The aim here is to find the share of Ge replaced by Sn at which the mean nearest-neighbour distance of GeSe (single layer) reaches 2.59 Å, within 0.01 Å. The calculations use PBEsol in VASP. Calculations were possible only at 0, 25, 50, 75 and 100 %.

Our first run is at 0 %, and it comes out at 2.51 Å. Our first run used the outermost setting there is, and the value it gave is too low. That leaves just one side to explore, so we move on to 25 %, which yields 2.55 Å. From the last two runs, a linear estimate gives about 50 %. We take the nearest available setting, 50 %, and obtain 2.59 Å. With this result inside the tolerance, we can stop the search.